Aim: the thickness of a film with (110) faces that brings the band gap of AlP (zinc blende) to 2.304 eV, within 0.050 eV. Method: PBE in GPAW 26.7.0. My calculations are restricted to the settings 3.9, 7.7, 11.6 and 15.5 Å, so I cannot evaluate any value in between.

At 11.6 Å, the first calculation yields 1.280 eV. The value is below the target, and one run does not show the direction. A second run at 15.5 Å gives 1.259 eV.

The last step went the wrong way, so I go to 7.7 Å, on the other side. It gives 1.429 eV. The value moved toward the target without reaching it, so I continue to 3.9 Å. It gives 2.295 eV. This is close enough to 2.304 eV, so no further run is needed.

All runs described so far are summarized below in the order in which I carried them out.

```
thickness (Å),band gap (eV)
11.6,1.280
15.5,1.259
7.7,1.429
3.9,2.295
```